### Screening crystals of three elements for a given band gap

Target: band gap = 5.3 eV ± 0.1 eV. Candidates: 10 crystals of three elements. Method: PBE0 in VASP 6.6.1, one candidate per run. The geometries were taken from a prior relaxation with PBEsol.

Values of mean atomic mass, already known for all candidates, are as follows.

\begin{tabular}{lrr}
\hline
candidate & structure & mean atomic mass (u) \\
\hline
CsMnH3 & cubic perovskite & 38 \\
Ce2AsN & P3m1 & 92 \\
TaCu3Se4 & P-43m & 86 \\
ScGaN2 & P-4m2 & 36 \\
Zn2SeS & Pmn2\_1 & 60 \\
InAlN2 & P3m1 & 42 \\
Cd3Te2Se & Imm2 & 112 \\
NaIF2 & R-3m & 47 \\
Mg3Cd3P4 & P-42m & 53 \\
MgTiO3 & R-3 & 24 \\
\hline
\end{tabular}

Rule from earlier results, limited to crystals of three elements: a higher mean atomic mass mostly goes with a smaller band gap. This rule guides the choice.

The first candidate is InAlN2, with a band gap of 2.8 eV.

Since the value lies below the target, MgTiO3 is chosen for its lower mean atomic mass of 24 u. It yields 6.1 eV.

From a straight line through the two latest results, the mean atomic mass sought is about 28 u, so ScGaN2, whose mean atomic mass of 36 u is nearest among those remaining, is calculated next. It gives 3.9 eV.

No untried candidate has a mean atomic mass in the interval from 24 u to 36 u, which is where the results and the search rule put the wanted crystal. The search therefore stops here, after three runs. Of the crystals computed, MgTiO3 came closest, with 6.1 eV.